# Tuning the in-plane stress of ZnBeS2 (P3m1) by biaxial strain in the (0001) plane

Which biaxial strain in the (0001) plane brings the in-plane stress of ZnBeS2 (P3m1) to 2.542 GPa, within 0.500 GPa? PBE calculations in GPAW 26.7.0 are made at several settings to find out. Runs are available only at -3, -1.5, +1.5 and +3 %.

At −3 %, the first result is −5.571 GPa. So far the value was too low. The next setting, −1.5 %, lies on the side indicated by the fact that more stretching needs more tensile stress. Its result was −2.645 GPa. A linear estimate points to roughly +1.2 %, so the next run is at the nearest setting, +1.5 %. It gives 2.387 GPa. This is within the tolerance. The search ends after three runs.